Finding the biaxial strain in the (010) plane that gives HfAl2PbO6 (Imm2) the wanted band gap

Using GPAW 26.7.0 with HSE06@PBE, I searched for the biaxial strain in the (010) plane at which the band gap of HfAl2PbO6 (Imm2) comes to 4.520 eV, within 0.005 eV. The geometries used here were relaxed with PBE first. Calculations were possible at -3, -2, -1 and 0 %, and at no other settings.

At 0 % the result is 4.557 eV.
First run: an extreme setting, and the value is too high. There is nothing further out in that direction, so the search moves the other way. −2 % gives 4.498 eV.
A straight line through the last two runs reaches the target at about −1.3 %. The nearest available setting is −1 %, which gives 4.520 eV.
Close enough to the target of 4.520 eV. Done after three runs.